**Crystals that contain gallium: looking for a suitable band gap**

To find a crystal with a band gap of 2.01 eV (within 0.20 eV) among 11 crystals that contain gallium, I ran HSE06 calculations in VASP, one candidate after another. These calculations start from structures relaxed earlier with PBE.

For guidance, the table below gives the known mean atomic mass of each candidate.

```
candidate      structure  mean atomic mass (u)
AlGa2In3As3P3       P31m                    69
Ga2InSb2As         I-4m2                    95
Al2Ga3As3P2          R3m                    55
Al2Ga3P5             R3m                    42
GaInSbN             P3m1                    80
Ga2In6Te7S          Amm2                   110
LuGaO3               R32                    59
AlGa3S6               Cm                    43
Li4AlGa2InO8          C2                    27
Al2GaInSb4          Pmm2                    91
AlGaIn2AsP3         Pmm2                    62
```

I chose candidates with one trend in mind: in earlier results for crystals that contain gallium, those with a higher mean atomic mass tend to have a smaller band gap. For GaInSbN, the first candidate, the band gap came out as 0.00 eV. That is too low, so the next candidate had a lower mean atomic mass: AlGa3S6, at 43 u. It gave 2.13 eV. This crystal fits the target, so no further candidates needed checking.